The aim is to find the isotropic strain at which the band gap of SiC (zinc blende) reaches 1.32 eV, within 0.01 eV. Calculations with PBE in the unnamed code are used to answer this. Only the settings -2.5, -2, -1, -0.5, 0, +0.5, +1, +1.5, +2, +2.5 and +3 % were available for the runs.

At 0 %, the first calculation gives a value of 1.37 eV. The value is above the target. Since one run alone does not indicate the direction, a second calculation follows at +1 %, yielding 1.40 eV. A linear estimate from the last two results places the target near -1.67 %, so the next run is at -2 %, the closest available setting. It yields 1.32 eV. Since this falls within the tolerance, the search is finished.